## Which of the crystals that contain sulfur has the wanted extinction coefficient at 589 nm

Here, 8 crystals that contain sulfur are candidates, and the task is to find one whose extinction coefficient at 589 nm is 0.120, within 0.030. Extinction coefficient at 589 nm is calculated for each in turn with LDA in GPAW. Relaxation of the structures had been done with r2SCAN in advance. For the candidates, earlier calculations provide the band gap listed here.

| candidate | band gap (eV) |
|---|---|
| AlCuS2 (I-42d) | 1.72 |
| CaAu2SiS4 (I222) | 1.09 |
| Ga2TeSeS (Cc) | 1.75 |
| In4Cu4Se5S3 (Imm2) | 0.00 |
| AlCuS2 (Pmn2_1) | 0.34 |
| Ag2HgSnSe2S2 (C2) | 0.00 |
| CaAgAuSiS4 (C2) | 0.64 |
| CuInS2 (P-4m2) | 0.00 |

Among crystals that contain sulfur, a larger band gap has mostly gone with a lower extinction coefficient at 589 nm in earlier results. The search uses this as a guide.

For the first candidate, CuInS2, the result is 0.856. Since the result is too high, CaAu2SiS4 is chosen for its larger band gap (1.09 eV). It gives 0.143. This matches the target of 0.120 within the tolerance, and after two runs the crystal sought has been found.